Using SIESTA with vdW-DF-cx, I determine which of 11 crystals that contain zirconium has a volume per atom of 22.57 Å³, to within 0.50 Å³, by calculating one candidate after another.

The candidates and their known mean atomic masses:

```
candidate     structure  mean atomic mass (u)
Li2ZrO3            C2/c                    26
ZrHf2Ti2N5         Imm2                    61
ZrPtSe4            P2/m                   100
ZrAuPb2          P4/nmm                   176
ZrHf5N6            P2/m                    89
Ba3ZrSn2O9       P4/mmm                    59
ZrCo6Si2Ge4       P-6m2                    61
ZrTiPb2O6          I4mm                    65
Zr2TiTa2Se10       P3m1                    92
ZrHfS4           P2_1/m                    66
Zr2HfO6          I4/mmm                    51
```

For crystals that contain zirconium, earlier results show the mean atomic mass and the volume per atom mostly rising together: a higher mean atomic mass, a larger volume per atom. I choose the candidates with this in mind.

Run 1: ZrTiPb2O6, with a volume per atom of 13.34 Å³.

Too low. The next candidate has a higher mean atomic mass: ZrPtSe4 (100 u). The result is 22.57 Å³.

With this crystal the target is met, and I end the search after two runs.